## Target mean nearest-neighbour distance in crystals of space group Amm2

The question is which of 14 crystals of space group Amm2 has a mean nearest-neighbour distance of 1.9608 Å, within 0.0300 Å. The mean nearest-neighbour distance is calculated with MACE-MPA-0 in MACE 0.3.16, one candidate after the other. The table lists the mean atomic mass of each candidate. These values are already known.

```json
[
  {"candidate": "Zr3Ru2WSi3", "mean atomic mass (u)": 82.66},
  {"candidate": "Fe2CoMo3B3", "mean atomic mass (u)": 54.54},
  {"candidate": "TaV2CN2", "mean atomic mass (u)": 53.81},
  {"candidate": "MgZnCd2S2O2", "mean atomic mass (u)": 51.33},
  {"candidate": "KScSn2O6", "mean atomic mass (u)": 41.75},
  {"candidate": "ScNbGe2O6", "mean atomic mass (u)": 37.91},
  {"candidate": "HfCoSi4", "mean atomic mass (u)": 58.29},
  {"candidate": "RuWO5", "mean atomic mass (u)": 52.13},
  {"candidate": "Ba2NbBiO6", "mean atomic mass (u)": 67.25},
  {"candidate": "InAs3Se2O4", "mean atomic mass (u)": 56.15},
  {"candidate": "AlGa3AsP3", "mean atomic mass (u)": 50.50},
  {"candidate": "TaWSi2Ge2", "mean atomic mass (u)": 94.37},
  {"candidate": "CaHf2PbO6", "mean atomic mass (u)": 70.03},
  {"candidate": "Li12Au4SO11", "mean atomic mass (u)": 38.54}
]
```

The search relies on a rule for crystals of space group Amm2. From earlier results, those with a higher mean atomic mass mostly show a larger mean nearest-neighbour distance. First we calculate KScSn2O6. The mean nearest-neighbour distance is 2.1111 Å. The result is above the target. Next is ScNbGe2O6, whose mean atomic mass is lower, at 37.91 u. It gives 1.9450 Å. The search is complete. This is the crystal it was looking for.